Which of 14 crystals of space group Cmmm has a maximum zone-centre phonon frequency without LO shift of 354.36 cm⁻¹, within 20.00 cm⁻¹? I calculate the maximum zone-centre phonon frequency without LO shift one candidate at a time with MACE-MPA-0 in MACE 0.3.16. I start from the mean nearest-neighbour distances of the candidates, which earlier calculations provide:

| candidate | mean nearest-neighbour distance (Å) |
|---|---|
| Ti3NbN4 | 2.120 |
| CoNiCu2 | 2.488 |
| MnFe3Co2 | 2.461 |
| La2YTaO7 | 2.165 |
| In3Ni2Au | 2.690 |
| ErNbO4 | 2.047 |
| TaBiS4 | 2.494 |
| KLiTa2S6 | 2.547 |
| TiTaAl2 | 2.796 |
| Co2Ni5Pt | 2.499 |
| YAl3N4 | 2.095 |
| ScTaAl2O7 | 1.936 |
| SrLi2TaNbSe7 | 2.611 |
| TaW3Si8 | 2.622 |

Among crystals of space group Cmmm, a larger mean nearest-neighbour distance has mostly gone with a lower maximum zone-centre phonon frequency without LO shift in earlier results. This guides which candidate I try next.

My first run is for ErNbO4. The maximum zone-centre phonon frequency without LO shift is 742.67 cm⁻¹. Above the target, so the next candidate should have a larger mean nearest-neighbour distance. TaBiS4, at 2.494 Å, gives 362.83 cm⁻¹. The result is close enough to 354.36 cm⁻¹. I take this crystal as the answer.